**Worked example: choosing among crystals that contain bismuth by maximum zone-centre phonon frequency without LO shift**

Using PBEsol calculations in the unnamed code, one crystal at a time, we look among 9 crystals that contain bismuth for a maximum zone-centre phonon frequency without LO shift of 725.66 cm⁻¹, within 20.00 cm⁻¹. We start from what earlier calculations have already established, namely the mean nearest-neighbour distance of each candidate, given in the table that follows.

| candidate | mean nearest-neighbour distance (Å) |
|---|---|
| Li2NbBiO6 (R-3) | 1.97 |
| NbBiO4 (Cmmm) | 2.04 |
| Ca2TaBiO6 (Pmm2) | 2.04 |
| AgPtBi2 (P-3m1) | 2.82 |
| In5Bi2P3 (I-4m2) | 2.64 |
| Bi4AsIO4 (C2/m) | 2.44 |
| Ca3Ag3Bi2P (P-6) | 2.83 |
| Tl3BiSe3 (R3m) | 2.87 |
| TaSn2BiO6 (P4/mmm) | 2.22 |

For crystals that contain bismuth, earlier results indicate that mean nearest-neighbour distance and maximum zone-centre phonon frequency without LO shift mostly run against each other. A larger mean nearest-neighbour distance tends to mean a smaller value of maximum zone-centre phonon frequency without LO shift, and we let this steer the search. The search opens with Li2NbBiO6, whose maximum zone-centre phonon frequency without LO shift is 752.06 cm⁻¹. The value lies above the target, so the next candidate should have a larger mean nearest-neighbour distance. We take NbBiO4, with 2.04 Å, and obtain 731.49 cm⁻¹. We have therefore found the crystal we were looking for, after two runs in total.